Here the aim was a change in volume per atom of 1.12 %, within 0.05 %, among 10 carbon-doped crystals that contain nitrogen. Each candidate was calculated in turn at the PBEsol level in GPAW 26.7.0.

For each candidate, the table below lists the distance to the site's neighbours from earlier calculations.

```
candidate  crystal structure                                                             defect  mean distance to neighbours (Å)
ZrN                rock salt                                          C-doped, cell of 32 atoms                             2.27
ScInN2                P4/mmm                                          C-doped, cell of 32 atoms                             2.28
Ge3N4                  Fd-3m                                          C-doped, cell of 28 atoms                             1.99
MoN                   P6_3mc                                          C-doped, cell of 32 atoms                             2.15
Zr3Si3N8                  R3                                          C-doped, cell of 28 atoms                             2.12
Al3NO3                  R-3m                                          C-doped, cell of 28 atoms                             1.97
TaNb2N3                  R32  C-doped, −1% biaxial strain in the (0001) plane, cell of 24 atoms                             2.20
SiGe5N8                F-43m                                          C-doped, cell of 28 atoms                             1.98
AlN                rock salt                                          C-doped, cell of 32 atoms                             2.03
HfN                rock salt                                          C-doped, cell of 32 atoms                             2.24
```

For carbon-doped crystals that contain nitrogen, earlier results indicate that the change in volume per atom is mostly smaller where the distance to the site's neighbours is larger. This served as a guide in the search.

With C-doped Zr3Si3N8 as the first candidate, the change in volume per atom is -0.12 %. Being too low, the value calls for a smaller distance to the site's neighbours. For C-doped SiGe5N8, with 1.98 Å, the result is 1.02 %. Following the linear estimate of about 1.97 Å for the distance to the site's neighbours, the next candidate was C-doped Al3NO3 (1.97 Å), which yields 1.36 %. With the results in hand and the search rule applied, the wanted crystal is expected to have a distance to the site's neighbours between 1.97 Å and 1.98 Å. Among the candidates not yet tried, none lies in that range, and the search therefore ends here. The closest value was found for C-doped SiGe5N8, namely 1.02 %.